**Uniaxial strain along z as a control of the pressure in HfC (rock salt)**

At which uniaxial strain along z does the pressure of HfC (rock salt) come to −4.7 GPa, within 0.4 GPa? We answer this with PBEsol calculations in the unnamed code. Calculations are available only at -3, -2.5, -2, -1.5, -1, -0.5, +0.5, +1, +1.5, +2, +2.5 and +3 %.

Starting at +2.5 %, we obtain −5.6 GPa. The value so far is too low. Since stretching a crystal lowers the pressure in it, the next run used +1 %, which gave −2.4 GPa.

A straight line through the two most recent points meets the target near +2.08 %. The run at +2 %, the nearest possible setting, yields −4.5 GPa. The target of −4.7 GPa is thus met within the tolerance, and the search stops here.